Among 10 crystals of space group R-3m, one with a volume per atom of 29.80 Å³, within 0.80 Å³, was sought. The volume per atom was calculated for one candidate at a time with Quantum ESPRESSO at the PBE level.

The following table lists the candidates together with their known mean atomic mass.

| candidate | mean atomic mass (u) |
|---|---|
| In2CN | 64 |
| Li3Ni3RuO8 | 28 |
| TaAlC2 | 58 |
| Fe4Co | 56 |
| LaOF | 58 |
| ZrHfC2 | 73 |
| Co3Pd | 71 |
| RbBiS2 | 90 |
| SnPbCl4 | 78 |
| Bi | 209 |

Earlier results for crystals of space group R-3m show that those with a higher mean atomic mass mostly have a larger volume per atom. This is used to guide the choice of candidates.

The calculations began with Co3Pd, whose volume per atom came out as 12.24 Å³.

A result below the target was obtained, so Bi was selected, having a higher mean atomic mass of 209 u. The calculation gave 36.83 Å³.

Since the last result was too high, a candidate with a lower mean atomic mass was taken. For SnPbCl4 (78 u), 28.79 Å³ was obtained.

Drawing a straight line through the previous two results pointed to a mean atomic mass of about 94 u. Among those left, RbBiS2 (90 u) was closest. Its result was 29.50 Å³.

This crystal is therefore the one that was sought, and the search is ended.